Finding a crystal with a given maximum zone-centre phonon frequency without LO shift among crystals of space group Ima2

I wanted to find which of 12 crystals of space group Ima2 has a maximum zone-centre phonon frequency without LO shift of 498.57 cm⁻¹, within 20.00 cm⁻¹, calculating the maximum zone-centre phonon frequency without LO shift for one candidate at a time with PET-OMat-S in UPET. From earlier calculations I already have the volume per atom for every candidate, as shown in the following table.

| candidate | volume per atom (Å³) |
|---|---|
| FeCoB | 8.9 |
| CoPtB | 10.7 |
| BaLi2Si4 | 23.6 |
| FePdB | 10.7 |
| MnFeB | 8.8 |
| HfNbSi | 17.5 |
| HfMoSi | 16.5 |
| HfWSi | 16.4 |
| MgGeN2 | 13.8 |
| NbCoMo | 14.8 |
| ZnGeN2 | 13.8 |
| FeNiB | 8.9 |

To choose among the candidates, I rely on earlier results for crystals of space group Ima2, which show that those with a larger volume per atom mostly have a lower maximum zone-centre phonon frequency without LO shift.

I started with ZnGeN2 and obtained 825.70 cm⁻¹.

Since the value exceeds the target, I took BaLi2Si4, whose volume per atom is larger at 23.6 Å³. The result was 487.91 cm⁻¹.

With this result inside the tolerance, I have found the crystal, after two runs.